The search is among 9 crystals that contain silver. The target is an elastic constant C44 of 51.26 GPa, within 2.00 GPa. Calculations are made singly, with PBEsol in GPAW. Earlier work provides formation energy for each candidate, as listed in the following table.

```
candidate           formation energy (eV/atom)
TiAg4S4 (I-42m)                         −0.477
ZnAgPS4 (I-4)                           −0.389
LiAg2Sn (Heusler)                       −0.255
RbAgCl2 (P-3m1)                         −1.143
Mg2CdAg (Heusler)                       −0.178
Li2AlAg (Heusler)                       −0.139
RbAgCl2 (P4/mmm)                        −1.039
AlAgS2 (I-42d)                          −0.761
In3AgP2Te2 (P-4m2)                      −0.199
```

Among crystals that contain silver, a higher formation energy has mostly been found together with a higher elastic constant C44. The choice of candidates is guided by this.

For Li2AlAg, taken first, an elastic constant C44 of 54.32 GPa is found. Too high a value is found. Next comes In3AgP2Te2, whose formation energy is lower, at −0.199 eV/atom. The result is 25.52 GPa. The value is too low. The next candidate, Mg2CdAg, has a higher formation energy (−0.178 eV/atom). For it, 51.30 GPa is obtained. This crystal meets the requirement. The search is finished after three runs.